We look for the biaxial strain in the (001) plane that brings the maximum zone-centre phonon frequency without LO shift of GaAl3N4 (P-43m) to 727.3 cm⁻¹ (tolerance 2.0 cm⁻¹), calculating with PBEsol in VASP. The choice is limited to -3, -2, -1 and 0 %. Settings in between can't be run.

A first run at 0 % comes out at 702.7 cm⁻¹. Too low on the first run, at the edge of the range. Only one direction is left to search. With −1 %, the result is 714.0 cm⁻¹. A straight line through the last two runs reaches the target at about −2.2 %. The nearest available setting is −2 %, which gives 726.4 cm⁻¹. Good enough. The search is finished.